At which biaxial strain in the (100) plane does the minimum direct gap of Mo4Se3S5 (Cm) reach 1.26 eV, within 0.01 eV? Calculations with LDA in SIESTA 5.4.2 answer this question. Before these calculations, all structures had been relaxed with r2SCAN+D3(BJ). For this search, the permitted settings are -3.6, -2.4, -1.2 and 0 % and no others.

A first run at 0 % results in 1.39 eV.

A value that is too high, from a first run at an extreme setting, leaves settings on one side only. Next in line was -2.4 %, which gave 1.27 eV.

That is close enough to 1.26 eV, so the search stops after two runs.